The volume per atom of AlGaCu2O4 (P-3m1) is to be brought to 10.604 Å³, within 0.030 Å³, by adjusting the biaxial strain in the (0001) plane. Each run is a PBEsol calculation in VASP 6.6.1. The settings open to calculation are restricted to -1, 0, +1 and +2 %.

A first run at 0 % gives 10.432 Å³. It is known that stretching a crystal usually gives it more volume. With the current value too low, the appropriate next setting is therefore +2 %, giving 10.771 Å³. Drawing a straight line through the two latest results gives roughly +1.0 %. The run is made at +1 %, the nearest available, and returns 10.601 Å³. That result lies within the tolerance, and the search is complete.